Controlling the band gap of In2Ge2O7 (Fd-3m) with the pressure

To find the pressure at which In2Ge2O7 (Fd-3m) has a band gap of 1.32 eV (within 0.01 eV), I ran PBEsol calculations in VASP. Runs are restricted to the following settings: 0, 1.5, 3 and 4.5 GPa.

The first run is at 1.5 GPa and gives 1.38 eV. The result lies above the target, so a second point is needed to find the direction. At 4.5 GPa the value is 1.51 eV. The straight line through the two most recent points crosses the target at about 0.1 GPa. Running at 0 GPa, the nearest option, gives 1.31 eV. That is within the tolerance, so the search stops here.